Can one of 12 crystals of four elements reach a volume per atom of 12.8 Å³? A match within 0.7 Å³ counts. We test candidates one after another with PBE, run in VASP 6.6.1. For each candidate, the table shows its known mean atomic mass.

```
candidate   structure  mean atomic mass (u)
Ba2TaSbO6         R-3                 67.34
BaCo2BiSb      P4/nmm                117.19
NaNb2HO6           R3                 30.58
Na2La2SeO3       Imm2                 56.35
GeBiSbS4        I-4m2                 75.94
BaSrRu2O6       Fm-3m                 52.31
Ti3Zn2CrC       Fd-3m                 48.34
AlGaBiSb         Pmm2                106.86
TiAlWC            R3m                 67.67
Cd6SnTe6Se         Cm                116.98
TiTaW2Si4        Pmm2                 88.60
MnCu2SiS4      Pmn2_1                 42.29
```

For crystals of four elements, earlier results point one way. When the mean atomic mass is higher, the volume per atom is mostly larger too. That helps decide which candidate to try. First up is Ti3Zn2CrC, with a volume per atom of 13.9 Å³. That is too high. So the next crystal should have a lower mean atomic mass. We pick MnCu2SiS4, with 42.29 u. It gives 18.7 Å³. The rule of thumb fails for MnCu2SiS4. Its result lies further off. Clearly the mean atomic mass is not the only factor, so the search goes on. To bring the value down, we need a lower mean atomic mass. NaNb2HO6 has 30.58 u and gives 12.3 Å³. This crystal is the one that was sought, and the search stops.